## Setting the density of ScTaGe4 (F222) through the choice of share of Ge replaced by Pb

We seek the share of Ge replaced by Pb at which the density of ScTaGe4 (F222) reaches 8.27 g/cm³ within 0.20 g/cm³, using calculations with PBE in CP2K 2026.2. Calculations are available only at 0, 25, 50, 75 and 100 %.

At 25 %, the first run yields 9.21 g/cm³.

This is too high, and one run does not show which way to go, so a second run is made at 50 %. It gives 10.07 g/cm³.

The last step went the wrong way, so the next run is at 0 %, on the other side. It gives 8.23 g/cm³.

At 0 %, the result of 8.23 g/cm³ meets the target. The search took three runs.